Which of 8 crystals of space group P3m1 has a density of 5.6 g/cm³, within 0.1 g/cm³, was determined by calculating the density of the candidates one by one with PET-MAD-S 1.6 in UPET.

The mean atomic mass of each candidate, which is already known, is listed in the following table.

| candidate | mean atomic mass (u) |
|---|---|
| Ca2AsI | 70.5 |
| Ti3Al2RuN2 | 40.8 |
| AlB2Sb3 | 69.0 |
| AlB2AsP2 | 30.9 |
| Al3Ga2In3N8 | 42.3 |
| Ge8Sn4Te8SeS3 | 93.8 |
| Zn3Hg3Se2S4 | 90.3 |
| La2Al3Ga3PdPt3 | 105.0 |

Among crystals of space group P3m1, a higher mean atomic mass has been found in earlier results to go mostly with a higher density, and the selection was guided accordingly.

The search was started with La2Al3Ga3PdPt3, giving 9.4 g/cm³. Since the value exceeded the target, Al3Ga2In3N8, with a lower mean atomic mass of 42.3 u, was calculated next, yielding 5.6 g/cm³. Since this result lies within the tolerance, the search was concluded with this crystal.